**Dependence of the band gap of SiC (wurtzite) on biaxial strain in the (0001) plane**

The aim is to find the biaxial strain in the (0001) plane at which the band gap of SiC (wurtzite) reaches 2.51 eV, within 0.02 eV. This is determined by calculations with r2SCAN in GPAW. Results may be obtained at -1.5, -0.75, 0, +0.75 and +1.5 %, but not at intermediate or other settings.

A first calculation at -0.75 % gives a value of 2.59 eV. The value lies above the target. To establish the direction, a second run is made at -1.5 %, with the result 2.50 eV. This satisfies the tolerance. In total the search comprised two runs.